One of 17 films that contain oxygen is wanted with an electron affinity of 2.51 eV, within 0.20 eV. Candidates are calculated one at a time with MS2, using VASP. Before these calculations, the crystal structures had been relaxed with a different method, r2SCAN.

Previous calculations supply the starting point here, namely the band gap of each candidate:

\begin{tabular}{lrrr}
\hline
candidate & crystal structure & film & band gap (eV) \\
\hline
SnO2(0001) & P3\_221 & 6.3 Å & 1.64 \\
HfO2(001) & Pbca & 5.0 Å & 3.48 \\
KAlMo2O8(10-10) & P-3m1 & 9.7 Å & 0.67 \\
Ta2O5(110) & C2/c & 9.1 Å & 3.21 \\
KBrO3(11-20) & R3m & 11.9 Å & 4.41 \\
MgSb2O6(100) & P4\_2/mnm & 7.1 Å & 2.20 \\
YAsO4(110) & I4\_1/amd & 5.0 Å & 4.03 \\
MnSeO3(100) & Pnma & 12.0 Å & 1.69 \\
ZnWO4(001) & P2/c & 12.3 Å & 2.87 \\
Zn2SnO4(010) & Pbam & 14.6 Å & 1.55 \\
Al2O3(100) & C2/m & 5.8 Å & 4.76 \\
NaMoO3F(010) & P2\_1/m & 3.7 Å & 4.01 \\
MgO(110) & zinc blende & 6.5 Å & 3.11 \\
NbBiO4(110) & Cmc2\_1 & 11.3 Å & 2.80 \\
ZrGeO4(001) & I4\_1/a & 5.3 Å & 4.04 \\
CaSO4(100) & Cmcm & 10.5 Å & 6.10 \\
NaNO2(010) & Imm2 & 10.8 Å & 2.44 \\
\hline
\end{tabular}

Among films that contain oxygen, the band gap and the electron affinity tend to move in opposite directions in earlier results, so a larger band gap points to a smaller electron affinity. This helps decide where to look.

The first candidate is CaSO4(100), and its electron affinity comes out at 1.51 eV. The result falls short, which calls for a crystal with a smaller band gap. The choice falls on Al2O3(100), at 4.76 eV, and the calculation gives 2.36 eV. This is within the tolerance of the target value, so this crystal is the answer.